This brief looks among 12 crystals of space group P4/mmm for one with an elastic constant C11 of 106.70 GPa, with a tolerance of 20.00 GPa. Runs use PET-OMAD-S in UPET 0.3.1, one candidate at a time.

The table below lists the mean nearest-neighbour distance of every candidate, taken from earlier calculations.

| candidate | mean nearest-neighbour distance (Å) |
|---|---|
| In2Pt8Sb | 2.75 |
| La6MgGa | 3.43 |
| Na2Li4HgPb | 2.97 |
| K2IBr | 3.40 |
| Sc2GaAg | 2.90 |
| La6MgIn | 3.51 |
| Ta2NbRu3 | 2.68 |
| HfMoN2 | 2.20 |
| ScGaN2 | 2.18 |
| La6MgAl | 3.45 |
| CaMg2AsN | 2.34 |
| Y6AlPbC2 | 2.62 |

Guide for the choice: in earlier results for crystals of space group P4/mmm, crystals with a larger mean nearest-neighbour distance have mostly had a lower elastic constant C11.

The search begins with ScGaN2, with an elastic constant C11 of 461.99 GPa. That is too high, so I turn to a crystal with a larger mean nearest-neighbour distance: K2IBr, at 3.40 Å. It gives 21.21 GPa. The result is below the target. Next is Na2Li4HgPb, whose mean nearest-neighbour distance is smaller at 2.97 Å. It gives 45.22 GPa. Since the value falls short, I move to a smaller mean nearest-neighbour distance and choose In2Pt8Sb (2.75 Å). The result is 247.93 GPa. A linear estimate places the target at about 2.90 Å in mean nearest-neighbour distance. Among the remaining crystals, Sc2GaAg (2.90 Å) is nearest. Its result is 145.53 GPa. Search ended without a match. The results and the guiding rule point to a mean nearest-neighbour distance between 2.90 Å and 2.97 Å, but none of the remaining candidates falls in that interval. Closest result: Sc2GaAg, with 145.53 GPa.